TiAl2 (Cmmm): biaxial strain in the (001) plane for a specified mean nearest-neighbour distance

Goal: a mean nearest-neighbour distance of 2.7709 Å for TiAl2 (Cmmm), within 0.0050 Å, set by biaxial strain in the (001) plane. All runs are EAM calculations in LAMMPS. Calculations can be set up at -3.6, -2.4, -1.2 and 0 % and at no other settings.

Run 1 is at 0 %: 2.8355 Å.

The current value is too high, and stretching a crystal usually moves its atoms apart. The search therefore moves to -1.2 %. The result there is 2.8027 Å.

A linear estimate from the last two runs puts the target at about -2.4 %. The run at -2.4 %, the closest setting, gives 2.7700 Å.

The target is met within the tolerance, which ends the search.